### Screening crystals of space group P4/nmm for a target degree of spin polarisation near the Fermi level

The aim of this search is to find which of 8 crystals of space group P4/nmm has a degree of spin polarisation near the Fermi level of 46.6 %, within 0.9 %. The degree of spin polarisation near the Fermi level is calculated for one candidate at a time with LDA in CP2K.

Earlier calculations provide the volume per atom for every candidate, as set out in the following table.

```
candidate  volume per atom (Å³)
CoS                      14.624
CaMnSn                   23.133
FeTe                     20.736
RbMnBi                   31.228
RbMnSb                   29.101
CaMnPb                   23.900
RbMnP                    25.246
CaMnZn                   19.503
```

Within crystals of space group P4/nmm, earlier results suggest that the degree of spin polarisation near the Fermi level is mostly higher where the volume per atom is larger. The candidates are chosen with this in mind.

The first candidate is CoS, whose degree of spin polarisation near the Fermi level comes out as 21.5 %.

The result lies below the target. Accordingly, RbMnP was selected, whose volume per atom of 25.246 Å³ is larger. Its calculation yielded 46.8 %.

As this agrees with the target of 46.6 %, the crystal in question is the one sought, found after two runs.